**Finding the number of layers that gives HfS2 (CdI2 type) a wanted electron affinity**

Using LAK in VASP, the electron affinity of HfS2 (CdI2 type) is calculated at several values of the number of layers until it comes to 5.06 eV, within 0.01 eV. The crystal structures were relaxed beforehand with PBE+D3(BJ), a different method from the one used for these values. The calculations are limited to 1, 2, 3 and 5 layers, and no other settings are possible.

Run 1 is at 3 layers. It gives 5.10 eV.

The result lies above the target. To find the direction, a second point is calculated at 2 layers. It gives 5.07 eV. Since this lies within the tolerance, the setting is accepted and the search ends.